We want to find, among 8 sheets that contain yttrium, one whose ionisation energy is 7.1 eV to within 0.1 eV. Each candidate is calculated in turn with PBEsol in VASP 6.6.1.

Earlier calculations already give the band gap of each candidate, as listed in the table below.

```
candidate  band gap (eV)
Y2Te2Se              0.7
YTe2I2               1.0
Y2TeSe2              1.0
Y2Se3                1.9
YClO                 5.0
YCl3                 5.1
YSbS3                1.8
YBrO                 4.6
```

Earlier results for sheets that contain yttrium show that those with a larger band gap mostly have a higher ionisation energy, and this guides which candidate to try next.

The first candidate is YSbS3, and its ionisation energy comes out as 6.2 eV. Because the result is too low, we choose YBrO next, whose band gap of 4.6 eV is larger. Its value is 7.2 eV. Since the result agrees with the target value, 7.1 eV, within the tolerance, this is the crystal we wanted.